This search goes through 11 crystals of three elements one at a time, calculating the formation energy with PBE in CP2K, until one reaches -1.468 eV/atom within 0.090 eV/atom.

Known values of the mean atomic mass for the candidates are as follows.

```
candidate          mean atomic mass (u)
NbVO4 (P-42_1m)                    34.6
HfCo6Ge6 (P6/mmm)                  74.5
LiPbP (P4_2/mmc)                   81.7
Y3TaO7 (Cmme)                      50.9
ZnWO4 (F-43m)                      52.2
MgIrAs2 (R3m)                      91.6
MgPbO2 (P4/nmm)                    65.9
MgGeN2 (R3m)                       31.2
La2Al3Ru (R-3m)                    76.6
Cd7Te5Se2 (R3m)                   113.1
Al3Ni2Rh (P4/mmm)                  50.2
```

Among earlier results for crystals of three elements, those with a higher mean atomic mass mostly have a higher formation energy, which guides the choice here.

The search starts with MgIrAs2, giving 0.034 eV/atom. Above the target, hence a lower mean atomic mass: ZnWO4, with 52.2 u, gives -2.009 eV/atom. From the last two runs, a linear estimate points to a mean atomic mass of about 62.6 u. MgPbO2, with 65.9 u, is closest among the rest and yields -1.514 eV/atom. This meets the target of -1.468 eV/atom, so it is the crystal in question.